Finding a crystal with a given formation energy among crystals that contain cadmium

Here the task was to find, among 13 crystals that contain cadmium, a crystal with a formation energy of -1.93 eV/atom (tolerance 0.09 eV/atom). We worked through them one by one with SevenNet-l3i5 calculations in SevenNet 0.13.0. The table below gave the mean nearest-neighbour distance for every candidate, taken from earlier calculations.

| candidate | structure | mean nearest-neighbour distance (Å) |
|---|---|---|
| Sc2CdS4 | I-4 | 2.474 |
| Mg3CdNi2Te6 | Pm | 2.648 |
| Cr2CdS4 | spinel | 2.440 |
| Zn5Cd2SeS6 | R3m | 2.398 |
| ScInCd3O6 | R3m | 2.182 |
| TiCd2SiO6 | P4/mmm | 1.978 |
| Cd5Te4S | R3m | 2.779 |
| CdTe | P3_221 | 2.898 |
| Zn3CdO4 | Pm-3m | 2.239 |
| CdNi2Ru | Heusler | 2.618 |
| CdFeCoPb | P4mm | 2.746 |
| Mg4ZnCd2O7 | Cm | 2.116 |
| CdAg2Pb | Pmm2 | 2.996 |

The choice was guided by earlier results for crystals that contain cadmium, where those with a larger mean nearest-neighbour distance mostly also had a higher formation energy.

1. The first candidate was CdFeCoPb, and its formation energy came out as 0.46 eV/atom.
2. That was too high, so the next crystal had a smaller mean nearest-neighbour distance. It was TiCd2SiO6, with 1.978 Å, and it gave -1.96 eV/atom.

So this was the crystal we had been looking for.